I wanted the biaxial strain in the (0001) plane at which AlBiO3 (R3m) has a volume per atom of 11.155 Å³, to within 0.030 Å³. To find it, I ran PBE in VASP. I have -3, -2, -1 and 0 % to choose from when setting up runs, and nothing in between.

The first run, at 0 %, gives 11.541 Å³. The result so far is too high. Since stretching a crystal usually gives it more volume, I moved to -1 %, which gives 11.338 Å³. From a linear estimate over the last two runs, the target should be near -1.9 %. The nearest setting I can use is -2 %: 11.139 Å³. That is close enough to 11.155 Å³, so I ended the search here.